At which biaxial strain in the (001) plane does the density of Si3Ge3SnC (Cm) reach 4.33 g/cm³, within 0.01 g/cm³? Calculations with PBE in CP2K answer this. Sampling is restricted to -1.5, 0, +1.5 and +3 %, with nothing in between.

At -1.5 %, the first run gives 4.51 g/cm³. So far the result is too high. Because stretching a crystal usually lowers its density, the search turns to +1.5 %. The run there gives 4.33 g/cm³. This falls within the tolerance, so the search for 4.33 g/cm³ ends with two runs.